We look for an effective electron mass of 0.34 mₑ, within 0.02 mₑ, among 15 crystals that contain tin, calculating one candidate at a time with WC in SIESTA 5.4.2. Here is the band gap of each candidate, as found in earlier calculations.

| candidate | band gap (eV) |
|---|---|
| Si3SnO8 (Fmm2) | 3.29 |
| ZrSnPb2O6 (Pmm2) | 2.48 |
| SiGeSn2O8 (Pmmm) | 0.48 |
| BaSrTiSnO6 (Pmmm) | 2.32 |
| Zn2SiSnN4 (Pc) | 1.35 |
| Si5Sn3 (P-43m) | 0.45 |
| Mg2GeSn5O8 (Pm) | 0.71 |
| MgSnAs2 (I-42d) | 0.41 |
| Ge3Sn3N8 (Pm) | 0.51 |
| SnC2O6 (C2) | 2.38 |
| Rb2SnCl6 (Fm-3m) | 2.01 |
| Zr3Sn3N8 (R-3m) | 1.66 |
| BaSrTiSnO6 (F-43m) | 2.86 |
| SiGe2SnO8 (Imm2) | 1.18 |
| MgSnN2 (R-3m) | 1.62 |

Earlier results show a rule for crystals that contain tin: if the band gap is larger, the effective electron mass is mostly larger too. The choice follows this rule.

First comes SnC2O6: 0.67 mₑ.

Since the value is too high, the next candidate has a smaller band gap: Zr3Sn3N8 with 1.66 eV, giving 0.51 mₑ.

From the last two results, a linear estimate gives a band gap of about 0.90 eV. We take Mg2GeSn5O8, the nearest remaining crystal at 0.71 eV, and get 0.34 mₑ.

That matches 0.34 mₑ closely enough, and we have found our crystal.